## Formation energy among crystals of space group Amm2

This section looks for a formation energy of -2.4875 eV/atom, to within 0.1000 eV/atom, among 11 crystals of space group Amm2. The formation energy of each candidate is computed separately with PW91 in SIESTA 5.4.2.

The following table lists the mean atomic mass of each candidate, which is already available.

| candidate | mean atomic mass (u) |
|---|---|
| Na4Au2SeC | 72.11 |
| TiAl4W | 56.61 |
| TiTaAl4 | 56.12 |
| Ni2AuSn | 108.27 |
| HfTiPb2O6 | 73.68 |
| AlInBi2 | 139.94 |
| Cu2AuSn | 110.69 |
| AlIn3BiAs3 | 100.65 |
| TaNbV2O10 | 38.27 |
| Cs2Pb2Br3Cl3 | 102.63 |
| Na4Au2TeC | 78.19 |

Since earlier results for crystals of space group Amm2 mostly pair a higher mean atomic mass with a higher formation energy, the candidates are chosen accordingly.

1. The first candidate is Na4Au2TeC, with a formation energy of -0.0806 eV/atom.
2. The result exceeds the target. The next candidate therefore has a lower mean atomic mass: TaNbV2O10 (38.27 u), which gives -2.5308 eV/atom.

With a result inside the tolerance, this is the crystal sought, found after two runs.